At which pressure does the band gap of NbAlO4 (P-4m2) reach 2.27 eV, within 0.01 eV? vdW-DF calculations in SIESTA 5.4.2 answer this. The entries for this crystal cover 0, 5, 10 and 20 GPa and no other settings.

First run: 0 GPa, giving 2.04 eV. Because the first run, at the end of the range, gave too low a value, all remaining candidates lie on one side. The next is 10 GPa, with a result of 2.19 eV. Drawing a straight line through the last two runs puts the target near 15.3 GPa. The closest available setting is 20 GPa, which gives 2.27 eV. This is within the tolerance of the target, and the search ends after three runs.

The table that follows lists each run described above, in order.

| pressure (GPa) | band gap (eV) |
|---|---|
| 0 | 2.04 |
| 10 | 2.19 |
| 20 | 2.27 |